This search seeks the pressure at which the elastic constant C12 of AlSb (zinc blende) equals 42.7 GPa within 0.4 GPa, computed with PBEsol in Quantum ESPRESSO. The accessible settings are restricted to 0, 0.5, 1 and 2 GPa.

At 0 GPa, the result is 40.6 GPa. An end setting was tried first, and its result fell below the target. Settings on one side are left, so 1 GPa is run next, yielding 45.0 GPa. From a straight line through the last two points, the target lies near 0.48 GPa. The run at 0.5 GPa, closest to it, yields 42.8 GPa. This is within tolerance of the target, and no further runs are needed.